Question: at which strain along [010] under uniaxial stress does the volume per atom of Li2SiO3 (Cmc2_1) reach 9.525 Å³, within 0.009 Å³? Calculations with PET-MAD-S 1.6+D3(BJ) in UPET are used to find out. Calculations are limited to 0, +1.2, +2.4 and +3.6 %.

First run at +3.6 %: 9.705 Å³. Stretching a crystal usually gives it more volume. With the value too high, that points to +1.2 % as the next setting. Result: 9.585 Å³. Drawing a straight line through the two latest results points to roughly 0.0 %. At 0 %, the nearest setting, the value is 9.524 Å³. That is within the tolerance of the target, so the search stops here.